We want to know at which biaxial strain in the (110) plane the longitudinal speed of sound of Na2S (antifluorite) comes to 5.35 km/s, allowing a deviation of 0.02 km/s. Calculations with PBEsol in Quantum ESPRESSO give the answer. Calculations are available at -3, -1.5, 0, +1.5 and +3 % and at no other settings.

The search begins with a run at +3 %, which gives 5.13 km/s.

The first run used a setting at one end of the range, and its value came out too low. Only settings on one side remain, so the next run uses 0 %. It gives 5.35 km/s. With this result close enough to 5.35 km/s, the search ends after two runs.